### Search over strain along [11-20] under uniaxial stress for a target Fermi velocity of NbN (NiAs type)

This section finds the strain along [11-20] under uniaxial stress giving NbN (NiAs type) a Fermi velocity of 4.501 ×10⁵ m/s, within 0.006 ×10⁵ m/s, using rev-vdW-DF2 calculations in VASP. Structure relaxation was carried out with r2SCAN prior to the calculations reported here. Runs exist for -1.5, 0, +1.5 and +3 % only. Other settings are not covered.

Starting value: 4.401 ×10⁵ m/s at 0 %. Below target, direction unknown. Next run at −1.5 %: 4.389 ×10⁵ m/s. The last step moved away from the target. The next run is on the other side, at +1.5 %, and gives 4.444 ×10⁵ m/s. The value moved toward the target but did not reach it, so +3 % is tried next. It gives 4.504 ×10⁵ m/s. The result matches 4.501 ×10⁵ m/s within the tolerance. The search ends after four runs.